The density of ZnSiN2 (P-6m2) is to be brought to 4.52 g/cm³, within 0.02 g/cm³, by choice of the pressure. Runs at several settings are calculated with PBE+D4 in VASP. Runs can be performed at the following settings only: 0, 3, 6 and 12 GPa.

The search is started at 0 GPa, where 4.39 g/cm³ results. Because pressure raises the density, a value that is too low indicates on which side the next setting should lie. The setting 3 GPa was taken and yielded 4.51 g/cm³. With this, the target of 4.52 g/cm³ is met within the tolerance, and the search is ended.